Screening crystals that contain mercury by Debye temperature

Which of 15 crystals that contain mercury has a Debye temperature of 199.62 K, within 4.00 K? Candidates are calculated one by one with PET-OMAD-S in UPET 0.3.1. Known mean atomic mass for each candidate:

| candidate | mean atomic mass (u) |
|---|---|
| Cd3Hg3SeS5 (P3m1) | 98.2 |
| MgHgTe2 (P-4m2) | 120.0 |
| CdHg2Te3 (I-4m2) | 149.4 |
| CuAgHgSiSe4 (I-4) | 89.5 |
| MgHgS2 (P4/mmm) | 72.3 |
| Mg2CdHg3S6 (Cm) | 79.6 |
| Zn3Cd3HgSe7 (R3m) | 91.9 |
| Ca3Cd2Hg (P-3m1) | 90.9 |
| Zn3HgSe4 (P3m1) | 89.1 |
| CuAgHgSnS4 (I-4) | 77.4 |
| HgTe (rock salt) | 164.1 |
| Hg2Pd (P4/mmm) | 169.2 |
| Zn2Cd3HgSe6 (Cm) | 95.2 |
| Ba2Hg (I4/mmm) | 158.4 |
| Hg2TeSe (P-4m2) | 151.9 |

Guide for the selection: in earlier results for crystals that contain mercury, mean atomic masses and Debye temperatures mostly move in opposite directions.

Starting with Ba2Hg, the Debye temperature comes out as 133.24 K.

Result too low. Next candidate Cd3Hg3SeS5, mean atomic mass 98.2 u, lower than before. Result 171.16 K.

The result is below target, so CuAgHgSnS4, with a lower mean atomic mass of 77.4 u, is next. It gives 198.63 K.

This crystal meets the target within tolerance. The search stops here.